The question now is at which biaxial strain in the (0001) plane the mean nearest-neighbour distance of ScGaN2 (P3m1) reaches 1.9800 Å, to within 0.0010 Å. I answer it with r2SCAN calculations in VASP. I can only run the calculation at -2, -1, 0, +1 and +2 %, so I will restrict the search to these settings.

The first run, at 0 %, gives 1.9900 Å. The current result is too high. I use the fact that stretching a crystal usually moves its atoms apart, so -1 % is the natural next step. It gives 1.9850 Å. If the value changed linearly, the target would be reached at about -2.0 %. The closest available setting is -2 %. It gives 1.9802 Å. That is within the tolerance, so I stop here.